The aim is to identify which of 11 crystals that contain tin has a shear modulus of 32.17 GPa, within 2.00 GPa. The shear modulus is calculated for one candidate at a time with PET-OMAD-S in UPET. Values of mean nearest-neighbour distance from earlier calculations are given for all candidates in the following table.

```
candidate          mean nearest-neighbour distance (Å)
Cu4AuSn (C2)                                     2.618
Li2AgSn (F-43m)                                  2.806
TiSnN2 (R-3m)                                    2.208
Tl2SnPbTe4 (C2/m)                                3.111
Si4Ge5Sn (I-4m2)                                 2.428
LiAgPtSn (F-43m)                                 2.769
Si4GeSn (Cm)                                     2.392
GaIr2Sn (P-6m2)                                  2.591
SnO2 (Pa-3)                                      2.087
ScPd2Sn (Heusler)                                2.810
Ag3RhSn4 (P2/m)                                  2.715
```

Among crystals that contain tin, a larger mean nearest-neighbour distance has mostly been found together with a lower shear modulus in earlier results, and the search is guided accordingly.

1. Starting with Li2AgSn, a value of 22.21 GPa was obtained.
2. Being below the target, the result points to a smaller mean nearest-neighbour distance. For Ag3RhSn4 (mean nearest-neighbour distance 2.715 Å), the calculation gave 20.19 GPa.
3. The value obtained for Ag3RhSn4 runs counter to the rule of thumb, indicating that the mean nearest-neighbour distance is not all that matters. The search is therefore continued. To bring the value up, the next pick had a smaller mean nearest-neighbour distance. It was GaIr2Sn, whose mean nearest-neighbour distance was 2.591 Å, and the result was 38.86 GPa.
4. A straight line through the last two results put the target at a mean nearest-neighbour distance of about 2.635 Å. Of the remaining candidates, Cu4AuSn came nearest (2.618 Å) and gave 32.48 GPa.

The target of 32.17 GPa is thereby met within the tolerance, and this crystal is identified as the one sought.